Tuning the volume per atom of KTiCuN2 (P-4m2) by biaxial strain in the (001) plane

For KTiCuN2 (P-4m2), the biaxial strain in the (001) plane that gives a volume per atom of 15.052 Å³, within 0.020 Å³, is sought with LDA calculations in Quantum ESPRESSO. Only the settings -0.5, 0, +0.5 and +1 % are available for runs.

The search starts at 0 % and gets 14.918 Å³. Because stretching a crystal usually gives it more volume, a value that is too low points to +1 %. That setting gives 15.146 Å³. A linear estimate from the last two runs puts the target near +0.59 %. The closest setting, +0.5 %, yields 15.048 Å³. That meets the target of 15.052 Å³ within tolerance. The search stops here, after three runs.